## Matching a set formation energy within a group of crystals that contain indium

Goal: a formation energy of -0.31 eV/atom ± 0.05 eV/atom among 15 crystals that contain indium. Candidates are calculated one by one (PET-OMAD-S, UPET). The mean atomic mass, already known, is listed for each candidate:

| candidate | mean atomic mass (u) |
|---|---|
| Al2InSbAs2 (Imm2) | 73.4 |
| Ga3InBiSb2P (Cm) | 100.9 |
| ScAl2GaIn2N6 (Cm) | 40.2 |
| Al3In3As5P (P3m1) | 69.2 |
| AlIn3As4 (P-43m) | 83.9 |
| Ga2InBi3 (P3m1) | 146.9 |
| In2AsN (R3m) | 79.6 |
| GaInSbN (P3m1) | 80.1 |
| InMo3Se3 (P6_3/m) | 91.4 |
| CuInS2 (P3m1) | 60.6 |
| Ga2In2SbAs3 (Pmm2) | 89.5 |
| Sc4AlGa2InN8 (P2/m) | 35.8 |
| YSc3In2N6 (C2/m) | 44.8 |
| In3Au2Sb (R3m) | 143.4 |
| In3BP4 (R3m) | 59.9 |

For crystals that contain indium, earlier results link a higher mean atomic mass mostly to a higher formation energy. The next candidate is picked accordingly.

Start with Ga3InBiSb2P: -0.07 eV/atom.

To come down, the search turns to a lower mean atomic mass: GaInSbN (mean atomic mass 80.1 u) yields 0.10 eV/atom.

GaInSbN contradicts the rule of thumb, moving away from the target. The mean atomic mass is not all that counts, and the search goes on. To come down, the search turns to a lower mean atomic mass: ScAl2GaIn2N6 (mean atomic mass 40.2 u) yields -0.86 eV/atom.

A straight line through the last two results puts the target at a mean atomic mass of about 63.1 u. Nearest among those left is CuInS2 (60.6 u), which gives -0.43 eV/atom.

The last two results, joined by a straight line, point to a mean atomic mass near 66.3 u. Al3In3As5P, at 69.2 u, comes nearest and gives -0.30 eV/atom.

This is the crystal sought. The search took five runs.